We now use VASP and PBEsol to find out at what share of Zn replaced by Cd the maximum zone-centre vibration frequency of ZnS (zinc blende) comes to 306.94 cm⁻¹, allowing a tolerance of 2.00 cm⁻¹. Each calculation has to use one of the settings listed here: 0, 25, 50, 75 and 100 %.

At 0 %, the first run comes out at 323.30 cm⁻¹.

Our first run sat at one end of the range of settings, and the value it gave was too high. The only way forward is towards the other end, so we try 50 % next and obtain 306.04 cm⁻¹. The result is close enough to the target value of 306.94 cm⁻¹, so no further runs are needed.